## A wanted net spin moment per atom among crystals that contain oxygen

I look for a net spin moment per atom of 0.334 μB, within 0.080 μB, among 11 crystals that contain oxygen. Each candidate is calculated separately with revTPSS in VASP.

I start from the mean nearest-neighbour distances calculated earlier for each candidate.

| candidate | structure | mean nearest-neighbour distance (Å) |
|---|---|---|
| NiO | rock salt | 2.097 |
| KHf2TiO6 | Amm2 | 2.064 |
| NdO | zinc blende | 2.375 |
| TiV2WO8 | Pm | 1.923 |
| Cr2FeO4 | spinel | 1.983 |
| FeHO2 | C2/c | 1.533 |
| NdO | rock salt | 2.492 |
| FeSbO3 | R3m | 1.952 |
| BiFeO3 | R3m | 1.988 |
| TbO | rock salt | 2.408 |
| NaCrO2 | C2/m | 2.100 |

Among crystals that contain oxygen, a larger mean nearest-neighbour distance has mostly gone with a larger net spin moment per atom in earlier results. This guides my choice.

I start with TbO. Its net spin moment per atom comes out at 2.874 μB. That is above the target. Next is TiV2WO8, with a smaller mean nearest-neighbour distance of 1.923 Å. Result: 0.264 μB. This crystal meets the target. Done after two runs.